### Matching a wanted electron affinity among sheets that contain bromine

Which of 11 sheets that contain bromine has an electron affinity of 5.400 eV, within 0.040 eV? To answer this, the candidates are calculated one at a time with rVV10 in the unnamed code. For each candidate, the band gap is already known from earlier calculations. The following table gives these values.

```
candidate           form  band gap (eV)
GePbI2Br2       3 layers          1.909
MoTe4Br         2 layers          0.857
InBiI2Br4       3 layers          1.901
GeSnI2Br2   single layer          1.641
PbBr2           5 layers          2.332
CrSBr           2 layers          0.456
NiBr2           2 layers          0.727
BiBrO       single layer          2.312
NbBr2O          2 layers          0.822
MnNiBr2Cl2      2 layers          0.220
Ge2BrN      single layer          1.139
```

For sheets that contain bromine, a larger band gap mostly goes with a smaller electron affinity. The search uses this as a guide.

The search begins with PbBr2, which gives 4.569 eV. The value is too low. So the search moves to a smaller band gap. The next candidate is Ge2BrN (1.139 eV), which gives 4.534 eV. The value for Ge2BrN does not follow the rule of thumb. It moved away from the target. Other factors besides the band gap matter. The search continues. Since we are below the target, the next candidate should have a smaller band gap. We choose CrSBr, whose band gap is 0.456 eV, and get 5.462 eV. A linear estimate from the last two results places the target near a band gap of 0.502 eV. The closest remaining candidate is NiBr2 (0.727 eV). It gives 5.418 eV. This crystal fits. Four runs were made in all.